## A screen of crystals with the wurtzite structure that contain nitrogen for a desired volume per atom

Which of 8 crystals with the wurtzite structure that contain nitrogen reaches a volume per atom of 10.629 Å³, within 0.100 Å³? To answer this, the volume per atom is calculated with PET-MAD-S 1.6 in UPET, one candidate after another.

For all candidates the mean atomic mass is known in advance, as the following table shows.

```
candidate  mean atomic mass (u)
TaN                       97.48
WN                        98.92
VN                        32.47
GaN                       41.87
NbN                       53.46
InN                       64.41
BN                        12.41
AlN                       20.49
```

Among crystals with the wurtzite structure that contain nitrogen, a higher mean atomic mass has mostly gone together with a larger volume per atom in earlier results, which provides a guide for the search.

The first crystal calculated is GaN, which gives 11.371 Å³. The result lies above the target, so the next candidate should have a lower mean atomic mass. This is VN, whose mean atomic mass is 32.47 u, and it yields 10.657 Å³. This is accordingly the crystal that the search set out to find.